**Choosing the biaxial strain in the (010) plane at which MgCoO2 (Pmn2_1) attains a required density**

For MgCoO2 (Pmn2_1), which biaxial strain in the (010) plane gives a density of 3.98 g/cm³, within 0.01 g/cm³? We answer this with calculations in LAMMPS, using rigid-ion Morse. Only the settings -1, 0, +1 and +2 % are available for calculation.

Starting at −1 %, we obtain 4.01 g/cm³. As things stand the result is too high. We know that stretching a crystal usually lowers its density, and this points towards 0 %. That setting gives 3.98 g/cm³. This is within the tolerance of the target, and the search is complete.